**Crystals of space group P4/mmm: a search by transverse speed of sound**

Task: among 11 crystals of space group P4/mmm, find one with a transverse speed of sound of 3.23 km/s, within 0.06 km/s. Each candidate is calculated in turn with SevenNet-l3i5 in SevenNet. We already have the mean nearest-neighbour distance of each candidate from earlier calculations. They are listed below.

| candidate | mean nearest-neighbour distance (Å) |
|---|---|
| HfNbCN | 2.2564 |
| Sr2SnPbO6 | 2.2444 |
| V2MnFe | 2.4825 |
| Ba2SrZr3O9 | 2.2850 |
| TiMoCN | 2.1377 |
| BaCaZr2O6 | 2.2636 |
| Ti2RuMo | 2.6794 |
| CoNi6Pt | 2.4890 |
| HfVN2 | 2.1901 |
| Ca2Ti2O5 | 2.1057 |
| Sr2SiGeO6 | 2.0150 |

For crystals of space group P4/mmm, those with a larger mean nearest-neighbour distance mostly have a lower transverse speed of sound. This guides the choice. The calculation for Sr2SnPbO6 comes first. It gives a transverse speed of sound of 2.81 km/s. Below the target. The next candidate, TiMoCN, has a smaller mean nearest-neighbour distance of 2.1377 Å. It gives 4.02 km/s. From the last two results, a straight line points to a mean nearest-neighbour distance near 2.2074 Å. HfVN2 is nearest among the rest, at 2.1901 Å. It gives 2.88 km/s. Step back over the results. The rule and the values so far bound the mean nearest-neighbour distance from 2.1377 Å to 2.1901 Å. No untried candidate fits inside these bounds. Best value reached: 2.88 km/s, for HfVN2. Runs made in total: three runs.